Bulk modulus of TaNb3N4 (Pmm2) as a function of share of N replaced by P

At what share of N replaced by P does the bulk modulus of TaNb3N4 (Pmm2) come to 207 GPa, within 1 GPa? Calculations with PET-OMat-S in UPET answer this. The runs are restricted to 0, 25, 50, 75 and 100 %.

The search starts at 100 %, with 190 GPa. Since the result at the extreme setting was already too low, the search continues on the one remaining side with 50 %, which gives 210 GPa. The target lies between the results at 50 % and 100 %, so 75 % is tried next, giving 207 GPa. This meets the target within the tolerance and concludes the search.